## Searching films with (010) faces for a target ionisation energy

The aim is to identify one of 10 films with (010) faces with an ionisation energy of 4.35 eV, accurate to 0.07 eV, and PBE calculations in GPAW 26.7.0 are carried out candidate by candidate.

The mean nearest-neighbour distance of each candidate is known from earlier calculations and is listed in the following table.

```json
[
  {"candidate": "In3SbAsP(010)", "crystal structure": "Cm", "film": "8.9 Å", "mean nearest-neighbour distance (Å)": 2.6259},
  {"candidate": "Cd2SnO4(010)", "crystal structure": "Pbam", "film": "15.2 Å", "mean nearest-neighbour distance (Å)": 2.1277},
  {"candidate": "CsRbLu2Se4(010)", "crystal structure": "C2/m", "film": "8.4 Å", "mean nearest-neighbour distance (Å)": 2.9181},
  {"candidate": "AlGa3Bi2As2(010)", "crystal structure": "Cm", "film": "6.5 Å", "mean nearest-neighbour distance (Å)": 2.5636},
  {"candidate": "Ge2SnN4(010)", "crystal structure": "P2_1/m", "film": "6.4 Å", "mean nearest-neighbour distance (Å)": 1.8487},
  {"candidate": "CsGeBr2Cl(010)", "crystal structure": "Cm", "film": "16.0 Å", "mean nearest-neighbour distance (Å)": 2.7294},
  {"candidate": "Ge2BiSbTe5(010)", "crystal structure": "Cm", "film": "9.3 Å", "mean nearest-neighbour distance (Å)": 2.8188},
  {"candidate": "Al2In3As4P(010)", "crystal structure": "Cm", "film": "6.3 Å", "mean nearest-neighbour distance (Å)": 2.4948},
  {"candidate": "ZrO2(010)", "crystal structure": "P2_1/c", "film": "5.2 Å", "mean nearest-neighbour distance (Å)": 1.9736},
  {"candidate": "MgZn2O3(010)", "crystal structure": "Imm2", "film": "19.6 Å", "mean nearest-neighbour distance (Å)": 1.9683}
]
```

The choice of candidates was guided by earlier results for films with (010) faces, in which a larger mean nearest-neighbour distance is mostly accompanied by a lower ionisation energy.

MgZn2O3(010) is taken as the first candidate and yields 6.13 eV.

Too high a result leads next to Ge2BiSbTe5(010), whose mean nearest-neighbour distance of 2.8188 Å is larger, and the calculation gives 4.61 eV.

Because the last value is too high, CsRbLu2Se4(010) is chosen next for its larger mean nearest-neighbour distance of 2.9181 Å, yielding 4.31 eV.

The crystal thus satisfies the requirement, and the search concluded after three runs.